**The biaxial strain in the (0001) plane at which Rb2Sn2O3 (R-3m) reaches a given density**

At what biaxial strain in the (0001) plane does the density of Rb2Sn2O3 (R-3m) come to 4.345 g/cm³, within 0.006 g/cm³? This is answered by calculations with SevenNet-0, carried out in SevenNet. Calculations exist at -0.5, 0, +0.5 and +1 %. Settings in between were not run.

A first run is made at +1 %. It gives 4.266 g/cm³.

The value so far is too low. Since stretching a crystal usually lowers its density, the next run uses +0.5 %, which gives 4.306 g/cm³.

Following a straight line through the two most recent runs, the target would be met at roughly +0.01 %. At 0 %, the nearest setting, the result is 4.346 g/cm³.

This meets the target of 4.345 g/cm³ within the tolerance. The search took three runs in total.